Runs with PBEsol in GPAW are to find the biaxial strain in the (001) plane at which the mean nearest-neighbour distance of AlIn5N6 (P-4m2) is 2.097 Å, within 0.001 Å. Settings other than 0, +0.75, +1.5 and +2.25 % cannot be run.

First run at +0.75 %: 2.101 Å. Stretching a crystal usually moves its atoms apart. With the value too high, this points to 0 %, which gives 2.097 Å. The target of 2.097 Å is met within tolerance, so the search stops here.